Goal: among 12 crystals that contain vanadium, find one with a density of states near the Fermi level of 0.611 states/eV per atom within 0.020 states/eV per atom. Each candidate is calculated in turn with LDA using SIESTA.

Earlier calculations give the mean nearest-neighbour distance of each candidate:

```
candidate           mean nearest-neighbour distance (Å)
Ta3VC4 (Pmmm)                                    2.1566
TiVAs (P4/nmm)                                   2.5208
V2C (CdI2 type)                                  1.9964
V3InCu3Pd (P4mm)                                 2.5540
VReS4 (P-6m2)                                    2.3483
VPd (P4/mmm)                                     2.6305
VNi2 (Immm)                                      2.4609
VWN (R3m)                                        2.0412
VPbO2 (R-3m)                                     2.1245
Ca2VSbO6 (I4/m)                                  2.0373
TiV2 (cubic Laves)                               2.6025
Ta2VN3 (P-6m2)                                   2.1378
```

For crystals that contain vanadium, a larger mean nearest-neighbour distance has mostly gone with a higher density of states near the Fermi level in earlier results. The choice is guided by that.

First up: TiV2, with a density of states near the Fermi level of 2.447 states/eV per atom. Too high. Turning to a smaller mean nearest-neighbour distance, the next candidate is Ca2VSbO6 (2.0373 Å), which gives 0.566 states/eV per atom. From the last two results, a straight line points to a mean nearest-neighbour distance near 2.0508 Å. Running VWN, at 2.0412 Å, gives 0.614 states/eV per atom. That matches the target of 0.611 states/eV per atom, so this is the crystal the search was looking for. Total: three runs.